**Finding a crystal with a chosen effective electron mass among crystals that contain tantalum**

Which of these 12 crystals that contain tantalum has an effective electron mass of 0.98 mₑ, within 0.04 mₑ? I calculate the effective electron mass one candidate at a time, with LDA in VASP. The structures were relaxed beforehand with PBEsol.

Earlier calculations give the band gap of each candidate:

```json
[
  {"candidate": "ScTaO4", "structure": "Pmn2_1", "band gap (eV)": 3.988},
  {"candidate": "TaNbAg2O6", "structure": "R-3", "band gap (eV)": 1.346},
  {"candidate": "TaSbO4F2", "structure": "I-42m", "band gap (eV)": 1.906},
  {"candidate": "LaTaO4", "structure": "Pmn2_1", "band gap (eV)": 3.831},
  {"candidate": "K2TaNbO6", "structure": "Fm-3m", "band gap (eV)": 1.733},
  {"candidate": "LuTaO4", "structure": "Pmn2_1", "band gap (eV)": 4.364},
  {"candidate": "TaNbS5", "structure": "P2/m", "band gap (eV)": 0.432},
  {"candidate": "YTaO4", "structure": "P4/nbm", "band gap (eV)": 4.108},
  {"candidate": "Na2TaNbO6", "structure": "R3", "band gap (eV)": 2.529},
  {"candidate": "LaYTa2O8", "structure": "C2", "band gap (eV)": 3.901},
  {"candidate": "Li2TaNbO6", "structure": "R-3", "band gap (eV)": 2.806},
  {"candidate": "TaSbO5", "structure": "Amm2", "band gap (eV)": 1.171}
]
```

For crystals that contain tantalum, I know from earlier results that the effective electron mass is mostly larger when the band gap is larger. I pick candidates accordingly.

The first calculation, for K2TaNbO6, gives 0.38 mₑ.

That is below the target. Next is Li2TaNbO6, with a larger band gap of 2.806 eV. Result: 0.60 mₑ.

Below target. The next choice is LaTaO4, with a larger band gap of 3.831 eV, giving 0.75 mₑ.

Too low a result was obtained, and the next candidate, LuTaO4, was picked for its larger band gap of 4.364 eV. Its result is 0.98 mₑ.

So this is the one, and I stop here.